At which biaxial strain in the (001) plane does the density of Ba2TiSi2O8 (P4bm) reach 4.35 g/cm³, within 0.01 g/cm³? r2SCAN calculations in VASP answer this. The entries for this crystal cover 0, +1.5, +3 and +4.5 % and no other settings.

Starting at +4.5 %, the run gives 4.23 g/cm³.

The value so far is too low. Since stretching a crystal usually lowers its density, the next run uses +1.5 %, which gives 4.35 g/cm³. This meets the target: at +1.5 % the result is 4.35 g/cm³, after two runs.